## A crystal with the wanted formation energy among crystals that contain potassium

We look for a crystal among 12 crystals that contain potassium with a formation energy of -1.18 eV/atom, to within 0.07 eV/atom. Each run covers one candidate, with PBE in SIESTA.

Known volume per atom of the candidates, from earlier calculations:

| candidate | structure | volume per atom (Å³) |
|---|---|---|
| K2ZrB2O6 | R-3m | 13.34 |
| KInSO | Pmm2 | 24.97 |
| K2InAuI6 | P4/mmm | 42.51 |
| KLiTa2O6 | R3m | 12.83 |
| K2ZrAl2O6 | R-3m | 16.00 |
| K4CdP2 | R-3m | 36.02 |
| KScNb2O6 | P4/mmm | 12.85 |
| CsKTeCl6 | F-43m | 32.65 |
| K2GeBr6 | P2_1/c | 31.51 |
| KNbO3 | cubic perovskite | 13.09 |
| K6BiSbO8 | P2 | 17.54 |
| K2TlAuI6 | P4/mmm | 44.41 |

Earlier results show that for crystals that contain potassium the volume per atom and the formation energy mostly rise together: a larger volume per atom, a higher formation energy. The choice follows this rule. The first calculation, for K2InAuI6, gives -0.97 eV/atom. Above target. The next candidate, K4CdP2, has a smaller volume per atom of 36.02 Å³ and gives -0.42 eV/atom. With K4CdP2, the value moved away from the target despite the guide, so volume per atom does not account for everything. Further candidates follow. Since the value is too high, we pick KInSO, whose volume per atom is smaller at 24.97 Å³. The result is -1.16 eV/atom. This crystal is therefore the one looked for. Search complete after three runs.